# Screening crystals that contain magnesium by bulk modulus

Goal: a bulk modulus of 23 GPa, within 4 GPa, among 9 crystals that contain magnesium. Method: PBE in VASP 6.6.1, applied to one candidate after another. The following table lists the formation energy of the candidates. All values come from earlier calculations.

| candidate | structure | formation energy (eV/atom) |
|---|---|---|
| Li2MgAg | P4/mmm | -0.1711 |
| Mg4TeSe3 | P-43m | -1.1442 |
| Mg4SnPbO8 | F-43m | -2.0999 |
| Mg4ZnO5 | I4/m | -2.4474 |
| CaMgAsCl | Pmm2 | -1.2490 |
| Mg2CdPCl3 | P4/mmm | -1.1348 |
| K2Mg2SbP | P3m1 | -0.3941 |
| Mg3SnSe4 | Pm-3m | -0.9646 |
| Mg2In2O5 | P6_3/mmc | -1.9936 |

For crystals that contain magnesium, formation energy and bulk modulus tend to move in opposite directions. A higher formation energy mostly means a lower bulk modulus. This trend steers the search.

1. The first candidate is Mg2In2O5. Its bulk modulus comes out as 127 GPa.
2. We are above the target. We pick a crystal with a higher formation energy. That is K2Mg2SbP, with -0.3941 eV/atom, and it gives 21 GPa.

This is the crystal we were looking for. Its result matches the target, 23 GPa.